Search over biaxial strain in the (0001) plane for a given density of Fe3CoNiPt (P3m1)

This part of the data set records a search for the biaxial strain in the (0001) plane that brings the density of Fe3CoNiPt (P3m1) to 11.940 g/cm³, to within 0.020 g/cm³, using calculations with LDA in VASP. The settings available for runs are -2.25, -1.5, -0.75 and 0 %, and each run uses exactly one of them.

A first calculation at 0 % returns 11.815 g/cm³. The result up to here was too low. Given that stretching a crystal usually lowers its density, the appropriate next setting was -1.5 %, and it gave 12.073 g/cm³. According to a linear estimate based on the last two runs, the target is reached at about -0.73 %. The nearest available setting is -0.75 %, where the result is 11.944 g/cm³. This meets the target of 11.940 g/cm³ within the tolerance, and the search stopped after three runs in total.

All of the runs discussed so far are collected in the following table, in the order in which they were made.

```
strain (%),density (g/cm³)
0,11.815
-1.5,12.073
-0.75,11.944
```